We look for the pressure that gives Ga2BAs3 (P3m1) a mean nearest-neighbour distance of 2.273 Å, to within 0.001 Å, using PBE in VASP 6.6.1. The only settings we can calculate are 0, 0.5, 1 and 1.5 GPa.

Starting point 0 GPa. Result: 2.286 Å. So far the value is too high, and pressure usually brings the atoms closer together. This points to 1 GPa as the next setting. It gives 2.277 Å. Drawing a straight line through the last two points puts the target near 1.44 GPa. At 1.5 GPa, the nearest option, we obtain 2.273 Å. That lies close enough to 2.273 Å, and the search ends after three runs.